Crystals of space group Cmmm screened by Debye temperature

Goal: a Debye temperature of 395.0 K, with a tolerance of 20.0 K. Candidates: 10 crystals of space group Cmmm. Method: PET-MAD-S 1.6 in UPET, one crystal per run.

For all candidates, the mean atomic mass is available beforehand:

| candidate | mean atomic mass (u) |
|---|---|
| W2MoS9 | 63 |
| Nb2V2CN3 | 43 |
| W2MoSe9 | 98 |
| Rb2YTe2F | 89 |
| CrW2O9 | 47 |
| ZrTiSi2 | 49 |
| TiTaMo4 | 102 |
| WMoSi4 | 65 |
| TaW | 182 |
| W2MoO9 | 51 |

Among crystals of space group Cmmm, those with a higher mean atomic mass mostly have a lower Debye temperature, according to earlier results. The choice follows that.

1. W2MoSe9 comes first, with a Debye temperature of 226.1 K.
2. Too low. A crystal with a lower mean atomic mass comes next: W2MoS9, at 63 u. It gives 347.1 K.
3. A straight line through the last two results puts the target at a mean atomic mass of about 49 u. Closest among those left is ZrTiSi2 (49 u), which gives 376.8 K.

This is the crystal that was looked for.